**Finding the biaxial strain in the (010) plane that gives TiVSi2 (Pmm2) the right density**

The aim here is to find the biaxial strain in the (010) plane at which the density of TiVSi2 (Pmm2) reaches 4.58 g/cm³, within 0.01 g/cm³. Calculations with PBE in VASP 6.6.1 provide the answer. Runs are available at -1.2, 0, +1.2 and +2.4 % and at no other settings.

The first run, at +1.2 %, gives 4.60 g/cm³. So far the result is too high. Physics offers a guide here: stretching a crystal usually lowers its density. Following that hint, the next run uses +2.4 % and yields 4.54 g/cm³. The search closes without a match. The target of 4.58 g/cm³ lies between the results for +1.2 % and +2.4 %, two adjacent settings, but both miss by more than the tolerance allows. Of the pair, +1.2 % comes nearest with 4.60 g/cm³. Interpolating linearly between them puts the target at about +1.6 %.